### Screening crystals that contain sulfur by minimum direct gap

The task is to find, among 12 crystals that contain sulfur, a crystal whose minimum direct gap is 1.341 eV to within 0.060 eV. I run rSCAN calculations in GPAW 26.7.0 for one candidate after another. For the structures themselves I relied on a prior relaxation with r2SCAN+D3(BJ). I do not need to calculate the mean atomic mass. It is known for all candidates and listed here.

| candidate | structure | mean atomic mass (u) |
|---|---|---|
| Ga8Te3Se3S2 | Pm | 77.60 |
| SnS2 | CdI2 type | 60.94 |
| MoTeS | R3m | 85.20 |
| Ga2SeS | P-3m1 | 62.62 |
| Al2SeS | P-3m1 | 41.25 |
| SI2 | rutile | 95.29 |
| GaS | P6_3/mmc | 50.89 |
| ZrS2 | CdI2 type | 51.78 |
| SiS2 | Ibam | 30.74 |
| Al8Te3Se3S2 | Pm | 56.23 |
| Ga7InSe7S | P3m1 | 74.23 |
| HfSnSe2S2 | P-3m1 | 86.54 |

I choose the next candidate using a trend from earlier results: in crystals that contain sulfur, a higher mean atomic mass mostly comes with a smaller minimum direct gap.

I begin the search with Ga8Te3Se3S2 and obtain a minimum direct gap of 1.063 eV.

Since the value is too low, I choose a crystal with a lower mean atomic mass, namely Ga7InSe7S at 74.23 u. Its result is 1.323 eV.

That matches the target of 1.341 eV, and I stop after two runs.